Search among crystals that contain aluminium by elastic constant C33

This section searches 8 crystals that contain aluminium for one with an elastic constant C33 of 142 GPa, within 10 GPa, calculating one candidate at a time with PET-OMAD-S in UPET 0.3.1.

Known values of formation energy, from earlier calculations, are collected in the table below for all candidates.

| candidate | formation energy (eV/atom) |
|---|---|
| Sc2AlBN4 (P4/mmm) | -0.83 |
| Al6SbAs2P3 (P3m1) | -0.41 |
| Sc4AlN5 (I4/m) | -1.88 |
| Al2CuGeC (P3m1) | 0.26 |
| Al6P5N (P31m) | -0.65 |
| TiAl4 (I4/mmm) | -0.16 |
| Sc2AlIn2N5 (R3m) | -0.98 |
| AlGa2Sb2As (P3m1) | -0.18 |

In earlier results for crystals that contain aluminium, those with a higher formation energy were mostly the ones with a lower elastic constant C33. This is used to pick the next candidate.

A first calculation, for Al6P5N, yields an elastic constant C33 of 187 GPa.

For Al6SbAs2P3, chosen for its higher formation energy of -0.41 eV/atom after a result that was too high, the calculation gives 143 GPa.

The target is met by Al6SbAs2P3, at 143 GPa.